### The volume per atom of crystals that contain oxygen: finding a match to a target

One at a time, 11 crystals that contain oxygen are calculated with PBEsol in VASP 6.6.1 until one has a volume per atom of 14.5 Å³, within 0.1 Å³.

Each candidate comes with a known mean atomic mass, listed below.

```
candidate     structure  mean atomic mass (u)
Zn2CdO3              C2                    49
KLiMn3O6             C2                    28
SrMnWO6            P312                    47
Zr2GeSnO8          Cmm2                    42
In2CdO4          spinel                    58
MgZnO2            P-4m2                    30
BaCaTi2O6         Fm-3m                    37
Zr2Pb4Sb2O13       Imm2                    70
SrFe7O12           Im-3                    34
AgReO4           I4_1/a                    60
FeAgPd2O4          C2/m                    55
```

In earlier results for crystals that contain oxygen, mean atomic mass and volume per atom mostly rise together, a higher mean atomic mass coming with a larger volume per atom. The next candidate is chosen accordingly. First comes SrMnWO6, which gives 13.2 Å³. Too low. Moving to a higher mean atomic mass, the next candidate is In2CdO4 (58 u), which yields 13.9 Å³. By a straight line through the last two points, the target lies at a mean atomic mass near 67 u. The closest candidate left, Zr2Pb4Sb2O13 at 70 u, yields 14.5 Å³. Being close enough to 14.5 Å³, this crystal ends the search.